Which pressure gives CuSbSO (R3m) a mean nearest-neighbour distance of 2.224 Å within 0.002 Å? Runs with PBE in VASP 6.6.1 answer this. The available settings are limited to 0, 2, 4 and 8 GPa.

At 0 GPa: 2.269 Å. The result is too high, and pressure usually brings the atoms closer together. The search therefore continues with 2 GPa, giving 2.257 Å. A straight line through the last two results points to about 7.5 GPa. The nearest setting, 8 GPa, gives 2.223 Å. The search is complete after three runs, as this result lies within tolerance.